Screening crystals that contain tellurium for a target formation energy

There are 12 crystals that contain tellurium. We need one with a formation energy of -0.18 eV/atom within 0.02 eV/atom. Each candidate is run separately with MACE-MPA-0+D3(BJ) in MACE 0.3.16.

The candidates and their mean nearest-neighbour distance, as found in earlier calculations, are as follows.

| candidate | mean nearest-neighbour distance (Å) |
|---|---|
| Zn2Cd2TeSe3 (R3m) | 2.554 |
| ZnPb2Te2S (P3m1) | 2.778 |
| Ga9In3TeSe2S9 (P31m) | 2.436 |
| Sb4TeSe4O (Cm) | 2.644 |
| Ga8Te2Se3S3 (P3m1) | 2.445 |
| Sb4AsTe4Br (Cm) | 2.924 |
| Mo4Te6SeS (Pm) | 2.622 |
| Al4TeSe2S (P3) | 2.426 |
| Mg2Cd6TeSe4S3 (Cm) | 2.569 |
| Sb4Te3S3 (P2/m) | 2.776 |
| Au2HgSiTe4 (I-42m) | 2.632 |
| Sb2Te2S (R3m) | 2.904 |

Earlier results on crystals that contain tellurium are used here. In that group, the formation energy is mostly higher where the mean nearest-neighbour distance is larger.

The first run is on Mg2Cd6TeSe4S3. It gives -0.75 eV/atom. The result is below target. We move to a larger mean nearest-neighbour distance and pick Sb4AsTe4Br (2.924 Å). Result: -0.17 eV/atom. This crystal fits the target -0.18 eV/atom. The search ends here, after two runs.